This section finds the biaxial strain in the (001) plane that gives WO3 (P4/ncc) a mean nearest-neighbour distance of 1.797 Å, within 0.001 Å. All runs used HISS as implemented in the unnamed plane-wave code. Only -2, -1, 0 and +2 % are available as settings for the runs.

At 0 %, the result is 1.800 Å.

The current result is too high. Because stretching a crystal usually moves its atoms apart, the search moved to −1 %, which gave 1.797 Å.

This lies within the tolerance, which ends the search after two runs.